The task is to find, among 17 crystals that contain nitrogen, the one with a mean nearest-neighbour distance of 2.08 Å within 0.02 Å. Calculations with r2SCAN in VASP treat the candidates one by one. Below, the table shows the mean atomic mass of each candidate, available beforehand.

| candidate | mean atomic mass (u) |
|---|---|
| ZnCdIN (R3m) | 80 |
| Al2GaN3 (I-4m2) | 28 |
| TaMoN2 (P6_3/mmc) | 76 |
| Al4PN3 (Amm2) | 23 |
| Lu5YAl2N2 (I4/mmm) | 105 |
| Ca2BrN (R-3m) | 44 |
| Ti8CN3 (P2/m) | 36 |
| AlGaIn2N4 (P3m1) | 48 |
| Ti2MoN3 (P-3m1) | 39 |
| Ga3InN4 (P3m1) | 48 |
| ScAlN2 (P3m1) | 25 |
| AlGa3InAs4N (Cm) | 66 |
| Y2In3N5 (Immm) | 59 |
| Ta6CN5 (P2/m) | 97 |
| YSc3In4N8 (P3m1) | 50 |
| Ga8P3N5 (P3m1) | 45 |
| CsSeN (Amm2) | 75 |

In earlier results for crystals that contain nitrogen, the mean nearest-neighbour distance is mostly larger when the mean atomic mass is higher. The candidates are chosen with this in mind.

1. The search starts with Ta6CN5, whose mean nearest-neighbour distance comes out at 2.18 Å.
2. The result exceeds the target. The search moves to a lower mean atomic mass and takes ZnCdIN (80 u), which gives 2.46 Å.
3. Against the rule of thumb, ZnCdIN lands further from the target. The mean atomic mass is not all that counts. Since the value lies above the target, the search picks Ti8CN3, whose mean atomic mass of 36 u is lower. It gives 2.08 Å.

This crystal is the one the search looks for, so the search stops here.